Reaching a set heat capacity at 300 K in CaO (rock salt) by changing the pressure

Target: a heat capacity at 300 K of 20.68 J/(K·mol of atoms) for CaO (rock salt), with a tolerance of 0.07 J/(K·mol of atoms). We vary the pressure and calculate each case with LDA in VASP 6.6.1. The settings we can actually compute are 0, 4, 8, 12 and 16 GPa, and no others.

We start at 0 GPa and get 21.10 J/(K·mol of atoms). The first run used an end of the available range and gave a value above the target. Only settings on one side remain, so 8 GPa is run next. It gives 20.37 J/(K·mol of atoms). From the last two runs, a straight line gives about 4.6 GPa. Closest available is 4 GPa, which gives 20.71 J/(K·mol of atoms). That lands within the tolerance around the target 20.68 J/(K·mol of atoms), and we stop.